## Band gap among crystals that contain indium

The question considered here is which of 11 crystals that contain indium has a band gap of 0.40 eV, within 0.10 eV. The band gap is calculated for one candidate at a time with mBJ in VASP. Before these calculations, the structures were relaxed with a different method, r2SCAN. Each candidate is listed below with its mean atomic mass, a quantity already known:

| candidate | structure | mean atomic mass (u) |
|---|---|---|
| AlGa10InSb8As4 | P1 | 88.0 |
| GaInP2 | P3m1 | 61.6 |
| Sc2GaInN4 | Cmmm | 41.3 |
| InCdSbS | R3m | 95.3 |
| Sc3Al2InN6 | Cm | 32.3 |
| AlIn2Sb3 | Imm2 | 103.7 |
| AlGa2InO6 | Cm | 37.7 |
| Lu3Al4InO12 | R3 | 47.0 |
| Ba2VInO6 | Fm-3m | 53.6 |
| In2CuAsTe2 | I-4m2 | 103.9 |
| InAlN2 | Pna2_1 | 42.5 |

The choice follows a trend seen in earlier results for crystals that contain indium, in which a higher mean atomic mass mostly goes with a smaller band gap.

Starting with Sc2GaInN4, one obtains a band gap of 1.60 eV. This is too high, so a crystal with a higher mean atomic mass is taken next: GaInP2, whose mean atomic mass is 61.6 u. It gives 1.60 eV. A higher mean atomic mass is called for, as the last value was too high. For InCdSbS, with a mean atomic mass of 95.3 u, the calculation gives 0.61 eV. On a linear estimate from the two most recent results, the target corresponds to a mean atomic mass near 102.4 u. The closest remaining candidate is AlIn2Sb3, at 103.7 u. Its result is 0.82 eV. This runs counter to the guiding tendency: AlIn2Sb3 is further from the target than before. The mean atomic mass accounts for the result only in part, and the search continues. As the result exceeds the target, the next candidate should have a higher mean atomic mass. In2CuAsTe2, with 103.9 u, gives 0.38 eV. The search thus ends with this crystal, whose value matches the target of 0.40 eV within the tolerance.